Finding a chosen mean nearest-neighbour distance among crystals of two elements

Goal: among 15 crystals of two elements, find one with a mean nearest-neighbour distance of 2.5939 Å (tolerance 0.0400 Å). Each candidate is calculated separately in Quantum ESPRESSO at the PBEsol level. The mean atomic mass, already known, is listed for each candidate:

```
candidate,structure,mean atomic mass (u)
Be2Si,antifluorite,15.37
ReMo3,Pm-3n,118.52
BeF2,fluorite,15.67
Ca2Ge,P6_3/mmc,50.93
MoPb2,P6_422,170.12
CdP4,P2_1/c,47.26
LaIn6,P4/nbm,118.26
HfN,zinc blende,96.25
CoH3,ReO3 type,15.49
Re3Mo,P6_3/mmc,163.65
Si3Sb4,P6_3/m,81.61
FeCo2,I4/mmm,57.90
SrCl2,I4_1/amd,52.84
GaIn3,Fm-3m,103.55
Au3Pd5,I4/mmm,140.38
```

Earlier results for crystals of two elements show that those with a higher mean atomic mass mostly have a larger mean nearest-neighbour distance. This guides the choice. Run 1 is GaIn3. Result: 3.1419 Å. The result is above target. Next comes CdP4, whose mean atomic mass is lower at 47.26 u, and it gives 2.2703 Å. On a linear estimate, the required mean atomic mass is about 68.16 u. The nearest remaining crystal, FeCo2 with 57.90 u, gives 2.4252 Å. A straight line through the last two results puts the target at a mean atomic mass of about 69.49 u. Nearest among those left is Si3Sb4 (81.61 u), which gives 2.6193 Å. That matches. Search done after four runs.